Here is how I searched the 15 crystals of space group I-42m for one with a band gap of 1.537 eV, to within 0.070 eV. Each band gap was calculated separately with r2SCAN in VASP 6.6.1.

The following table gives the formation energy of all the candidates, as found in earlier calculations.

\begin{tabular}{lr}
\hline
candidate & formation energy (eV/atom) \\
\hline
Ga2CdGeAs4 & -0.2939 \\
Zr2InAgO6 & -2.5527 \\
LaAl2BiO6 & -2.9853 \\
SrLaTi2O6 & -3.5593 \\
ScTi2AgO6 & -2.8727 \\
Ti2InAgO6 & -2.3724 \\
BeAg2GeS4 & -0.4896 \\
GaIn3Se4 & -0.5730 \\
MgAg2SnSe4 & -0.5797 \\
In4As3P & -0.3861 \\
Al3GaSe4 & -0.4048 \\
NaAlHg2S4 & -0.8044 \\
Hf2InAgO6 & -2.6551 \\
In2CdSnAs4 & -0.2980 \\
CaCu2GeTe4 & -0.4654 \\
\hline
\end{tabular}

In earlier results for crystals of space group I-42m, the ones with a higher formation energy mostly have a smaller band gap, so I picked candidates with that in mind. My first choice was Al3GaSe4, and its band gap turned out to be 0.000 eV. That is too low, so next I took a crystal with a lower formation energy: Zr2InAgO6, whose formation energy is −2.5527 eV/atom. It gave 1.561 eV. That matches 1.537 eV, so this crystal is the one the search was after.